WCS (C2/m): adjusting pressure to reach a set change in volume per atom

Goal: a change in volume per atom of -2.12 % (within 0.10 %) for WCS (C2/m), reached by changing the pressure. Calculations were done with PET-MAD-S 1.6 in UPET. Only the settings 2.5, 5, 7.5 and 10 GPa were available for the runs.

Starting at 10 GPa, we obtained -4.01 %. After the first run at the end of the range gave too low a value, the only settings left were on one side of it. We ran 7.5 GPa next. The result was -3.07 %. From a linear estimate through the last two runs, the target lay at about 5.0 GPa. We ran the nearest available setting, 5 GPa, and got -2.11 %. This was close enough to -2.12 %, which ended the search after three runs.